Finding the pressure that gives SiSn2C (R3m) a chosen volume per atom

The goal is to find the pressure that gives SiSn2C (R3m) a volume per atom of 19.28 Å³, within 0.07 Å³. Calculations with r2SCAN+rVV10 in VASP 6.6.1 are used for this. We were limited to runs at 0, 2, 4 and 6 GPa.

The first calculation is at 0 GPa. The result is 19.87 Å³. So far the result is too high. Since pressure lowers the volume per atom, the next setting should be 2 GPa. The run with 2 GPa gives 19.33 Å³. This is within the tolerance. The search is complete.